## Finding a suitable surface energy among films that contain zinc

Which of 12 films that contain zinc has a surface energy of 0.72 J/m², to within 0.01 J/m²? We calculate the surface energy for one candidate at a time, using Stillinger-Weber in LAMMPS. Before we begin, it helps to look at the mean nearest-neighbour distance of each candidate, known from earlier calculations.

| candidate | crystal structure | film | mean nearest-neighbour distance (Å) |
|---|---|---|---|
| Zn3SeS2(11-20) | P3m1 | 7.7 Å | 2.363 |
| Zn3Hg2Se5(100) | Imm2 | 8.2 Å | 2.494 |
| ZnHg4S5(11-20) | R3m | 8.3 Å | 2.475 |
| ZnCdSe2(010) | Pmc2_1 | 21.6 Å | 2.499 |
| HgZnTe2(110) | I-42d | 11.1 Å | 2.684 |
| Zn3Se2S(100) | Cmc2_1 | 11.7 Å | 2.392 |
| Zn2CdSeS2(100) | Imm2 | 8.0 Å | 2.395 |
| ZnHgTeSe(11-20) | P3m1 | 6.5 Å | 2.551 |
| Zn5Te2Se2S(11-20) | R3m | 8.3 Å | 2.466 |
| Zn3CdHg2Se6(010) | Cm | 19.0 Å | 2.496 |
| ZnHgSeS(11-20) | R3m | 16.3 Å | 2.430 |
| ZnHgTeS(11-20) | R3m | 8.6 Å | 2.474 |

In earlier results for films that contain zinc, the mean nearest-neighbour distance and the surface energy mostly move in opposite directions, with a larger mean nearest-neighbour distance going with a lower surface energy. This tells us which candidate to pick. Our first calculation is for Zn3Se2S(100), and it gives 0.98 J/m². We are above the target, so we go to ZnHgTeSe(11-20), whose mean nearest-neighbour distance is larger at 2.551 Å. This gives 0.63 J/m². A straight line through the last two results puts the target at a mean nearest-neighbour distance of about 2.510 Å. Of the crystals left, ZnCdSe2(010) comes nearest, with 2.499 Å, and it gives 0.72 J/m². That is close enough to the target of 0.72 J/m², so the search ends with this crystal.